Search among crystals that contain phosphorus for a wanted band gap

This search went through 12 crystals that contain phosphorus to find one with a band gap of 0.881 eV, within 0.060 eV, with the band gap obtained for each candidate in turn from LDA calculations in GPAW 26.7.0. Before these calculations, the structures were relaxed with PBEsol. For all candidates, the mean atomic mass was available in advance, as listed in the following table.

| candidate | mean atomic mass (u) |
|---|---|
| Y2PCl3 (P4/mmm) | 52.52 |
| Ca3SbP (Pmm2) | 54.59 |
| Ga4InP5 (I-4) | 54.86 |
| AlInSn4P2 (P-6m2) | 84.82 |
| BaFe2P2 (I4/mmm) | 62.19 |
| BaIr2P2 (I4/mmm) | 116.74 |
| Ga2InP3 (I-4m2) | 57.86 |
| Al2In2AsP3 (Fmm2) | 56.43 |
| Al5GaP6 (P3m1) | 32.54 |
| AlInAsP (Pmm2) | 61.92 |
| LuNi4P2 (P4_2/mnm) | 67.38 |
| Ga3As2P (P3m1) | 65.00 |

For crystals that contain phosphorus, earlier results had shown that the mean atomic mass and the band gap mostly moved in opposite directions, with a higher mean atomic mass giving a smaller band gap. We relied on this when choosing.

The calculation for the first candidate, AlInSn4P2, gave 0.000 eV.

The value fell short of the target, so the search turned to a crystal with a lower mean atomic mass, Al2In2AsP3 at 56.43 u. The result was 1.250 eV.

A linear estimate from the last two results placed the target near a mean atomic mass of 64.81 u. The closest remaining candidate was Ga3As2P (65.00 u), which gave 0.628 eV.

A straight line through the last two results put the target at a mean atomic mass of about 61.51 u. Of the candidates left, AlInAsP came nearest, at 61.92 u, and it gave 0.918 eV.

That result matched 0.881 eV within the tolerance, so the search stopped after four runs.